Picking from films with (001) faces by net spin moment per atom

9 films with (001) faces. Looking for a net spin moment per atom of 2.05 μB (within 0.08 μB). One calculation per candidate, PBE in Quantum ESPRESSO 7.5.

The table lists the mean nearest-neighbour distance for each candidate. These values come from earlier calculations.

| candidate | crystal structure | film | mean nearest-neighbour distance (Å) |
|---|---|---|---|
| CoAs(001) | Pnma | 5.9 Å | 2.3254 |
| Sc2TiN3(001) | – | 14 Å, Ti at the surface | 2.1178 |
| Ni3Pd2(001) | Immm | 6.8 Å | 2.4900 |
| Ba2RuO4(001) | I4/mmm | 13.6 Å | 2.2405 |
| FeB(001) | Pnma | 4.0 Å | 1.8636 |
| MnS(001) | rock salt | 15.3 Å | 2.5248 |
| FeMo2(001) | Fmmm | 19.3 Å | 2.5986 |
| CrTe(001) | rock salt | 8.6 Å | 2.8080 |
| Fe3Ni2(001) | Immm | 6.7 Å | 2.4397 |

We pick using a trend seen before in films with (001) faces. Those with a larger mean nearest-neighbour distance mostly have a larger net spin moment per atom. The trend is not assumed beyond films with (001) faces. Run 1 is FeMo2(001). Its net spin moment per atom comes out at 0.75 μB. Too low a result points to a larger mean nearest-neighbour distance, and CrTe(001), at 2.8080 Å, is calculated next, yielding 2.00 μB. That matches the target of 2.05 μB. This is the crystal we looked for.